**A crystal with a wanted formation energy among crystals that contain silicon**

Problem: which of 14 crystals that contain silicon has a formation energy of -0.53 eV/atom, within 0.10 eV/atom? The formation energy is calculated for one candidate at a time with MACE-MPA-0 in MACE 0.3.16. Earlier calculations give the following values of volume per atom for the candidates.

```
candidate,structure,volume per atom (Å³)
VW2Si4Ge2,Cm,13.856
CoNi2Pt3Si3,P3m1,14.747
CoNi6IrSi8,Pm,12.338
NiSi,NiAs type,12.729
NiPd2Si6,Immm,15.415
SiO2,Pnma,12.579
FeRuSi4,R-3m,14.189
TaW3Si8,Cmmm,13.705
TaW3Si5,Cm,14.484
Co2PdSi6,Immm,13.872
Si2Ge3Pb,C222_1,24.569
TiSiO4,Pmn2_1,9.314
CoNiSi4,P4/nmm,13.185
Ti3Co2NiSi2Ge,Pm,13.320
```

Since earlier results for crystals that contain silicon show that a larger volume per atom mostly comes with a higher formation energy, the volume per atom serves as a guide.

For TaW3Si8, the first candidate, the result is -0.37 eV/atom.

Too high, then. Next is CoNiSi4, whose volume per atom of 13.185 Å³ is smaller, and it yields -0.43 eV/atom.

Since this crystal meets the target, the search is complete after two runs.